Searching among crystals of space group R-3m that contain selenium for a given maximum zone-centre phonon frequency without LO shift

The task is to find, among 11 crystals of space group R-3m that contain selenium, one whose maximum zone-centre phonon frequency without LO shift is 139.69 cm⁻¹ within 5.00 cm⁻¹. Candidates are calculated one by one with PET-MAD-S 1.6, using UPET 0.3.1. Each candidate has a mean nearest-neighbour distance known from earlier calculations. These values appear in the following table.

```
candidate	mean nearest-neighbour distance (Å)
SrMgSe2	2.8771
LiSbSe2	2.8324
CdPbSe2	2.9163
Mg3ZnSe4	2.7104
AgBiSe2	2.8992
Bi4TeSe3	3.0813
ZnPbSe2	2.7950
SnPbSe2	3.0423
Pb5SeS4	3.0028
HgPbSe2	2.9492
MgPb3Se4	2.9750
```

Earlier results for crystals of space group R-3m that contain selenium show that those with a larger mean nearest-neighbour distance mostly have a lower maximum zone-centre phonon frequency without LO shift. This trend guides the choice of candidates.

The search starts with HgPbSe2. Its maximum zone-centre phonon frequency without LO shift is 144.75 cm⁻¹.

Above the target as it is, this result calls for a crystal with a larger mean nearest-neighbour distance. The choice falls on MgPb3Se4, with 2.9750 Å, which gives 242.34 cm⁻¹.

The step to MgPb3Se4 did not bring the value closer to the target, despite the rule of thumb. Evidently the mean nearest-neighbour distance is not the only factor, and the search proceeds. With the last value too high, Bi4TeSe3 is taken next, as its mean nearest-neighbour distance (3.0813 Å) is larger. The calculation yields 133.25 cm⁻¹.

A straight line through the last two results puts the target at a mean nearest-neighbour distance of about 3.0750 Å. Of the crystals left, SnPbSe2 comes nearest, at 3.0423 Å, and gives 136.31 cm⁻¹.

With this result inside the tolerance, the search among the crystals stops here.